Tuning the mean nearest-neighbour distance of AlGaIn6N8 (Pm) through the biaxial strain in the (001) plane

At which biaxial strain in the (001) plane does the mean nearest-neighbour distance of AlGaIn6N8 (Pm) reach 2.056 Å, within 0.001 Å? Calculations with SevenNet-l3i5+D3(BJ) in SevenNet should answer this. The choice is limited to -1.5, -1, -0.5 and 0 %. Settings in between can't be run.

The first run, at 0 %, gives 2.064 Å. So far the result is too high. We know that stretching a crystal usually moves its atoms apart. That points to -0.5 %, which gives 2.060 Å. The last two runs, joined by a straight line, point to about -1.00 %. So the next run is at -1 %, the nearest setting available, and it gives 2.056 Å. Close enough to the target of 2.056 Å. The search ends after three runs.